### Screening crystals of three elements by maximum zone-centre phonon frequency without LO shift

Among 11 crystals of three elements, one with a maximum zone-centre phonon frequency without LO shift of 402 cm⁻¹ within 10 cm⁻¹ is the goal. We compute the maximum zone-centre phonon frequency without LO shift candidate by candidate with PBEsol in GPAW. The following table reports the bulk modulus of each candidate as known from earlier calculations.

```
candidate  structure  bulk modulus (GPa)
Li4PCl          R-3m                24.0
LiScS2          R-3m                60.8
Sc3HfN4        Pm-3m               238.8
Na2GaIn        F-43m                28.0
LaAgF4          R-3m                61.7
Li2CdGe      Heusler                45.5
InCu2Au        P-3m1               116.8
Ta3MoC4         Pmmm               344.5
CaMg2Bi2       P-3m1                38.6
Cs2PtS2         Immm                36.6
Tl2BrF        P4/mmm                23.8
```

Earlier results for crystals of three elements show that those with a higher bulk modulus mostly have a higher maximum zone-centre phonon frequency without LO shift, and this guides the choice of the next candidate.

For the first candidate, Cs2PtS2, the calculation gives 345 cm⁻¹.

That is too low, so the next candidate has a higher bulk modulus: LaAgF4, at 61.7 GPa. It gives 399 cm⁻¹.

This matches the target of 402 cm⁻¹, and the search stops after two runs.